Using MACE-MPA-0 in MACE 0.3.16, we calculated the bulk modulus for one candidate at a time in order to find which of 14 crystals that contain vanadium reaches 261.6 GPa within 8.0 GPa.

The formation energy of each candidate, as obtained in earlier calculations, appears in the table below.

```
candidate,structure,formation energy (eV/atom)
TaVCo4,F-43m,-0.1200
V7Fe,I4/mmm,-0.0904
Ti2VCrC4,C2/m,-0.5929
TiTa2NbV2C4,Pm,-0.5654
TaVGe2,R-3m,0.0462
VCu2Sn,Ama2,0.0652
TaNbVC3,I4mm,-0.5197
Zr2HfVN4,Cmmm,-1.5306
YVNi2Sn2,R3m,-0.3279
VFe2N3,P3m1,-0.3713
TiVAs,P4/nmm,-0.3863
ZrV,Cmmm,0.2911
Hf2VRu,P4/mmm,-0.3305
VWGe4,P4/mmm,-0.0414
```

In previous work on crystals that contain vanadium, crystals with a higher formation energy were found for the most part to have a lower bulk modulus. This observation informed the order in which candidates were examined.

The search started with Hf2VRu, yielding 144.5 GPa. With the result below the target, the search moved to Ti2VCrC4, whose formation energy is lower at -0.5929 eV/atom, and obtained 289.4 GPa. A linear estimate based on the two latest results puts the target near a formation energy of -0.5426 eV/atom. The nearest remaining candidate is TiTa2NbV2C4, with -0.5654 eV/atom, which yielded 253.5 GPa. The search was therefore concluded without a match. The results, taken together with the guiding rule, place the formation energy of the sought crystal between -0.5929 eV/atom and -0.5654 eV/atom, whereas no remaining candidate lies in that interval. Of the crystals examined, TiTa2NbV2C4 came nearest, with 253.5 GPa.